For Al2InN3 (Cmc2_1), the share of Al replaced by Ga is sought that yields an effective hole mass of 0.41 mₑ, with a tolerance of 0.01 mₑ. Answers are obtained from PBE calculations carried out with CP2K 2026.2. The crystal structures entering these calculations had been optimized with PBEsol. The set of settings at which runs were possible comprises 0, 25, 50, 75 and 100 % and no others.

We begin at 100 %, which gives 0.31 mₑ. A result that is too low at the outermost setting leaves only one direction open. The subsequent run therefore used 50 %, for which the value was 0.47 mₑ. From a linear estimate through the last two points, the target is expected near 69 %. We therefore run at 75 %, the closest available setting, and obtain 0.41 mₑ. This falls within the tolerance, and the search is accordingly concluded.